The aim was to find the share of Ti replaced by Hf at which the lattice parameter b of ZrTi3O8 (C2/m) reached 6.35 Å, within 0.02 Å. Calculations with PBE in VASP 6.6.1 were used to answer this. The workflow allowed runs at 0, 33.3, 66.7 and 100 % and at no other settings.

A first calculation was made at 0 %. The result was 6.10 Å.

A value that was too low came from the first run, which had used the setting at the end of the range. The search therefore continued with 33.3 % on the only side left, and this run gave 6.23 Å.

The last two runs, joined by a straight line, pointed to about 64 %. At 66.7 %, the closest available setting, the result was 6.35 Å.

With the result within the tolerance around the target of 6.35 Å, the search was complete after three runs.